**Screening crystals of three elements for minimum direct gap**

The aim is a crystal among 16 crystals of three elements whose minimum direct gap is 5.316 eV, within 0.200 eV. The minimum direct gap is obtained with PBEsol in GPAW for one candidate after another. Earlier calculations give the mean nearest-neighbour distance for every candidate, as listed below.

<table>
<tr><th>candidate</th><th>structure</th><th>mean nearest-neighbour distance (Å)</th></tr>
<tr><td>Cu4BrCl3</td><td>P3m1</td><td>2.31</td></tr>
<tr><td>LiInS2</td><td>P3m1</td><td>2.40</td></tr>
<tr><td>CaSiAs2</td><td>I-42d</td><td>2.49</td></tr>
<tr><td>Zr3TiSe8</td><td>I-42m</td><td>2.56</td></tr>
<tr><td>YSeF</td><td>R-3m</td><td>2.33</td></tr>
<tr><td>Rb2PtI6</td><td>Fm-3m</td><td>2.96</td></tr>
<tr><td>NaSbSe2</td><td>R-3m</td><td>2.90</td></tr>
<tr><td>ScPdSb</td><td>half-Heusler</td><td>2.72</td></tr>
<tr><td>Cs3CuGe4</td><td>Pmmn</td><td>2.89</td></tr>
<tr><td>SiCO4</td><td>Imm2</td><td>1.43</td></tr>
<tr><td>K2TiF6</td><td>P-3m1</td><td>2.08</td></tr>
<tr><td>LuBO3</td><td>R-3c</td><td>1.55</td></tr>
<tr><td>Ta2Pt3Se8</td><td>Pbam</td><td>2.47</td></tr>
<tr><td>LaLuO3</td><td>P2_1/m</td><td>2.24</td></tr>
<tr><td>ZnAl2S4</td><td>I-4</td><td>2.28</td></tr>
<tr><td>Al2AsP</td><td>Cc</td><td>2.39</td></tr>
</table>

For crystals of three elements, earlier results link the mean nearest-neighbour distance to the minimum direct gap: where the mean nearest-neighbour distance is larger, the minimum direct gap is mostly smaller. The choice of candidates follows this.

1. The search starts with LaLuO3, which gives 4.024 eV.
2. The result falls short of the target. K2TiF6, whose mean nearest-neighbour distance is smaller at 2.08 Å, follows and gives 4.970 eV.
3. Since the value is below the target, LuBO3 is chosen for its smaller mean nearest-neighbour distance of 1.55 Å. Its result is 5.380 eV.

This crystal satisfies the target, and no further candidates are needed.